At which share of Ti replaced by Ge does the density of TiO2 (Fd-3m) reach 1.829 g/cm³, within 0.050 g/cm³? We answer this with calculations using r2SCAN in the unnamed plane-wave code. Settings in between cannot be run. The allowed settings are 0, 25, 50, 75 and 100 %.

The first run is at 25 %. It gives 2.039 g/cm³. The value is too high. To find the direction, we try 75 %. This gives 2.523 g/cm³. A straight line through the last two runs reaches the target at about 3 %. The nearest available setting is 0 %. It gives 1.825 g/cm³. The value lies within the tolerance. We stop after three runs.